**Screening of crystals of space group P3m1 that contain sulfur by effective hole mass**

Calculations with r2SCAN in VASP 6.6.1 were made, one candidate at a time, to find which of 11 crystals of space group P3m1 that contain sulfur had an effective hole mass of 0.363 mₑ within 0.010 mₑ.

Values of the minimum direct gap from earlier calculations are given below for all candidates.

| candidate | minimum direct gap (eV) |
|---|---|
| Mg3HgTe2S2 | 0.99 |
| Mg5HgS6 | 1.80 |
| Zn3Cd3Te5S | 0.90 |
| ZnCd2SeS2 | 1.12 |
| Zn6TeSe3S2 | 0.82 |
| MgPb2Se2S | 1.09 |
| Mg8TeSe3S4 | 1.92 |
| Zn4CdS5 | 1.95 |
| Cd5PbSe3S3 | 1.34 |
| Zn2HgS3 | 0.75 |
| Mg6TeSe3S2 | 1.98 |

Previous results for crystals of space group P3m1 that contain sulfur indicated that the effective hole mass mostly rose with the minimum direct gap, those with a larger minimum direct gap having a larger effective hole mass. The search followed this.

For Mg8TeSe3S4, the first candidate, the effective hole mass came out as 0.491 mₑ.

Too high, so the search moved to a smaller minimum direct gap, choosing Cd5PbSe3S3 at 1.34 eV. It gave 0.461 mₑ.

The result was too high. Next came Zn3Cd3Te5S, with a smaller minimum direct gap of 0.90 eV, which gave 0.287 mₑ.

By a straight line through the last two points, the target lay at a minimum direct gap of about 1.09 eV. Among the remaining candidates MgPb2Se2S was nearest (1.09 eV) and gave 0.233 mₑ.

With MgPb2Se2S, the result moved away from the target despite its minimum direct gap. The rule of thumb did not hold here, and the search went on. Since the value fell short of the target, ZnCd2SeS2, with its larger minimum direct gap of 1.12 eV, was taken next, giving 0.361 mₑ.

The crystal sought had been found, after five runs.